# Comparing crystals that contain gallium against a target maximum zone-centre phonon frequency without LO shift

Among 12 crystals that contain gallium, we look for one with a maximum zone-centre phonon frequency without LO shift of 232 cm⁻¹, within 20 cm⁻¹, calculating each candidate separately with WC in GPAW 26.7.0. For every candidate, the mean atomic mass is known in advance and given below.

| candidate | mean atomic mass (u) |
|---|---|
| TiGa (P4/mmm) | 58.8 |
| Ga3AlAs4 (P-43m) | 67.0 |
| GaP (wurtzite) | 50.3 |
| GaBP2 (P-4m2) | 35.6 |
| AlGaSbP (P3m1) | 62.4 |
| GaRu (CsCl type) | 85.4 |
| GaIr (CsCl type) | 131.0 |
| Ga2Au (antifluorite) | 112.1 |
| BaGaGeH (P3m1) | 70.2 |
| LaAlGa (P-6m2) | 78.5 |
| YGa2N3 (Immm) | 45.1 |
| Ga2AsP (R3m) | 61.3 |

For crystals that contain gallium, earlier results suggest that the mean atomic mass and the maximum zone-centre phonon frequency without LO shift tend to move in opposite directions. Candidates with a higher mean atomic mass are therefore expected to have a lower maximum zone-centre phonon frequency without LO shift.

First in line is GaP, with a calculated value of 370 cm⁻¹. The result lies above the target. The next candidate therefore has a higher mean atomic mass: AlGaSbP, at 62.4 u, which gives 417 cm⁻¹. The rule of thumb did not hold for AlGaSbP, whose result lies further from the target. The mean atomic mass alone does not decide the outcome, and the search continues. To bring the value down, the search moves to a higher mean atomic mass. With 78.5 u, LaAlGa is chosen, and it gives 330 cm⁻¹. A linear estimate based on the last two results points to a mean atomic mass of about 96.6 u, and GaRu, the nearest remaining candidate at 85.4 u, yields 218 cm⁻¹. The result is close enough to 232 cm⁻¹, so this crystal is the one the search was looking for.